This search looks for the strain along [0001] under uniaxial stress at which Ga2In2AsP3 (R3m) reaches a mean nearest-neighbour distance of 2.5048 Å, within 0.0010 Å. I ran the calculations with PET-OMat-S in UPET. The available settings are limited to 0, +1, +2 and +3 %, and I have no runs at any other value.

Starting point: 0 %, result 2.4807 Å. So far the result is too low. It is known that stretching a crystal usually moves its atoms apart. On that basis I continued with +2 %, which gave 2.4963 Å.

A straight line through the last two runs reaches the target at about +3.1 %. The nearest available setting is +3 %, which gave 2.5049 Å. The result lies within the tolerance of the target, so no further runs are needed.